### Finding a target minimum optical phonon frequency among crystals that contain gallium

The task is to find which of 13 crystals that contain gallium has a minimum optical phonon frequency of 44.3 cm⁻¹, within 5.0 cm⁻¹. We calculate the minimum optical phonon frequency for one candidate at a time with PBEsol in VASP. For each candidate, the volume per atom is known from previous calculations:

\begin{tabular}{lr}
\hline
candidate & volume per atom (Å³) \\
\hline
Sc2Ga2InN5 (C2/m) & 10.8 \\
AlGaIn4As6 (P3m1) & 26.4 \\
GaAlN2 (I-42d) & 10.9 \\
GaNO4 (I-4) & 11.1 \\
VGaPt2 (Heusler) & 14.6 \\
Ga4BiP3 (P-43m) & 22.6 \\
Ga4InAs5 (I-4m2) & 23.7 \\
Al3GaSb4 (Pm) & 29.1 \\
Sc2GaInN4 (R-3m) & 11.1 \\
AlGa3Bi4 (P-43m) & 31.8 \\
SrLiGaP2 (I-4m2) & 19.2 \\
GaPt3 (Cu3Au type) & 14.7 \\
Ga2PdPt (P4/mmm) & 14.6 \\
\hline
\end{tabular}

Within crystals that contain gallium, earlier results link the two properties. Crystals with a larger volume per atom mostly have a lower minimum optical phonon frequency, and we pick the next candidate with this in mind.

The first candidate is Ga2PdPt, and its minimum optical phonon frequency comes out as 55.1 cm⁻¹. Too high. We pick GaPt3, whose volume per atom is larger at 14.7 Å³, and obtain 94.4 cm⁻¹. The result for GaPt3 breaks the rule of thumb, a reminder that the volume per atom is not the only factor. The search continues. Since the result is too high, the next candidate should have a larger volume per atom. We take Ga4BiP3 (22.6 Å³) and get 60.8 cm⁻¹. A straight line through the last two results puts the target at a volume per atom of about 26.5 Å³. Among the remaining candidates, AlGaIn4As6 comes nearest (26.4 Å³), and it gives 30.2 cm⁻¹. Drawing a straight line through the last two points, we expect the target near a volume per atom of 24.6 Å³. We pick Ga4InAs5 (23.7 Å³), the nearest remaining, and get 45.7 cm⁻¹. This is the one we were looking for, found after five runs.